Suppose we need the mean nearest-neighbour distance of Ta2O5 (Cmmm) to be 1.957 Å, to within 0.001 Å. At which biaxial strain in the (100) plane does that happen? Calculations with PET-OMat-S+D3(BJ) in UPET can tell us. Keep in mind that runs can only be done at the following settings: -1, 0, +1 and +2 %.

The first calculation, at 0 %, gives 1.943 Å.

So far the value is too low. Since stretching a crystal usually moves its atoms apart, the next setting should lie on the side this points to, so we try +2 %. It gives 1.957 Å. We are now within the tolerance, which ends the search after two runs.